Using the unnamed code at the PBEsol level, we search for the strain along [110] under uniaxial stress at which the volume per atom of Sc2AlGaN4 (I-4) equals 12.520 Å³ within 0.005 Å³. Calculations could be carried out only at -3, -1.5, 0, +1.5 and +3 %.

The first run, at 0 %, gives 12.491 Å³. The current value is too low. As stretching a crystal usually gives it more volume, the appropriate next setting is +3 %, for which the calculation returned 12.533 Å³. From a linear estimate through the last two points, the target is expected near +2.1 %. We therefore run at +1.5 %, the closest available setting, and obtain 12.521 Å³. With this result inside the tolerance, the search is complete after three runs in total.